## Picking a crystal by its longitudinal speed of sound from among crystals that contain phosphorus

The task: find among 8 crystals that contain phosphorus one whose longitudinal speed of sound is 8.515 km/s, within 0.200 km/s. I worked through the candidates one at a time with PBEsol in the unnamed code. For every candidate, the mean atomic mass is already known:

```json
[
  {"candidate": "Al3P2N (Cmc2_1)", "mean atomic mass (u)": 26.2},
  {"candidate": "AlGa2P3 (I-4m2)", "mean atomic mass (u)": 43.2},
  {"candidate": "In4AsP3 (Cm)", "mean atomic mass (u)": 78.4},
  {"candidate": "Cs4CdAsP (R3m)", "mean atomic mass (u)": 107.1},
  {"candidate": "TaWMoP3 (P-6)", "mean atomic mass (u)": 92.3},
  {"candidate": "Cs2AuPCl6 (P4/mmm)", "mean atomic mass (u)": 70.6},
  {"candidate": "GaSb3P4 (Cm)", "mean atomic mass (u)": 69.9},
  {"candidate": "RuOsP4 (P2_1/c)", "mean atomic mass (u)": 69.2}
]
```

To pick the next candidate, I leaned on a pattern seen in earlier results for crystals that contain phosphorus: where the mean atomic mass is higher, the longitudinal speed of sound is mostly lower.

I started with GaSb3P4, which gives 3.763 km/s.

Since the value is too low, I chose Al3P2N, with a mean atomic mass of 26.2 u, which is lower. The result is 8.440 km/s.

So Al3P2N it is, with 8.440 km/s. That took two runs.